For Mo4Se7S (single layer), where does the effective hole mass hit 0.57 mₑ, to within 0.01 mₑ, as we vary the biaxial strain in its plane? We find out with MS2 in GPAW. The crystal structures were relaxed beforehand with PBEsol, and these calculations start from those structures. We're limited here, because the only settings available for a run are -1, 0, +1 and +2 %.

The first run is at +1 %, and it comes out at 0.59 mₑ.
Too high, but one run alone doesn't show the direction, so we try +2 % next and get 0.57 mₑ.
That is close enough, and with two runs made the search is finished.